The task is to find the biaxial strain in the (10-10) plane that brings the mean nearest-neighbour distance of GePb2Se3 (P-3m1) to 2.9274 Å, within 0.0005 Å. Calculations with PBEsol in GPAW answer it. We restrict the search to -0.5, 0, +0.5 and +1 %, since the setup allows runs at these settings only.

At 0 %, the first calculation yields 2.9261 Å.

The result so far is too low. Since stretching a crystal usually moves its atoms apart, the search moves to +0.5 %, which gives 2.9274 Å. That meets the tolerance, and the search for 2.9274 Å ends here.